We're looking among 10 films with (100) faces for one with a density of states near the Fermi level of 0.376 states/eV per atom, to within 0.030 states/eV per atom. We work through them one by one, using LDA in the unnamed code. The table below collects the mean nearest-neighbour distance of the candidates, as found in earlier calculations.

| candidate | crystal structure | film | mean nearest-neighbour distance (Å) |
|---|---|---|---|
| Ni2SiGe(100) | – | 9 Å, Ge at the surface | 2.305 |
| Co3Pd2PtO6(100) | – | 13 Å, O at the surface | 1.844 |
| La3Sn7(100) | Cmmm | 6.8 Å | 3.151 |
| Ta5Nb2W7(100) | – | 11 Å, Nb at the surface | 2.676 |
| Ir5Ru(100) | C2/m | 4.4 Å | 2.591 |
| ThPd2Si2(100) | I4/mmm | 8.4 Å | 2.516 |
| Ti5WC6(100) | C2/m | 12.8 Å | 2.083 |
| NiPtSiGe(100) | P2_1 | 10.8 Å | 2.322 |
| Ti2Ta3NbSi6(100) | – | 10 Å, Nb at the surface | 2.540 |
| TiAg(100) | P4/nmm | 5.7 Å | 2.679 |

So to pick the next candidate, we lean on what earlier results show for films with (100) faces: those with a larger mean nearest-neighbour distance mostly have a higher density of states near the Fermi level. We begin with TiAg(100) and get a density of states near the Fermi level of 1.097 states/eV per atom. Since the result is above the target, we pick Ti5WC6(100) with its smaller mean nearest-neighbour distance of 2.083 Å. That gives 0.242 states/eV per atom. The linear estimate from the last two results says mean nearest-neighbour distance should be about 2.176 Å. We take Ni2SiGe(100), with 2.305 Å, the closest left, and get 0.359 states/eV per atom. This one meets the target of 0.376 states/eV per atom within the tolerance, which makes it the crystal we were after.